To find which of 10 crystals of space group P4/m has a Young's modulus of 237 GPa within 9 GPa, candidates are calculated singly with PET-OMat-S in UPET. The following values of mean nearest-neighbour distance come from earlier calculations on the candidates.

| candidate | mean nearest-neighbour distance (Å) |
|---|---|
| HfTi5Ge4 | 2.6210 |
| BaSrCa8 | 3.9247 |
| Li2TaNbO6 | 2.0688 |
| Li4GaNi5 | 2.4292 |
| Cs2SnPbI6 | 3.3479 |
| Mg4GaNi5 | 2.5471 |
| MgTa11Si8 | 2.5436 |
| Li2BiSbO6 | 2.0926 |
| GaNi5Hg4 | 2.5863 |
| Al5CoRh4 | 2.5463 |

For crystals of space group P4/m, earlier results link the mean nearest-neighbour distance to the Young's modulus: where the mean nearest-neighbour distance is larger, the Young's modulus is mostly lower. The choice of candidates follows this.

The first candidate is GaNi5Hg4, with a Young's modulus of 73 GPa. The result falls short of the target. Li2TaNbO6, whose mean nearest-neighbour distance is smaller at 2.0688 Å, follows and gives 238 GPa. This is the crystal that was looked for, and the search ends.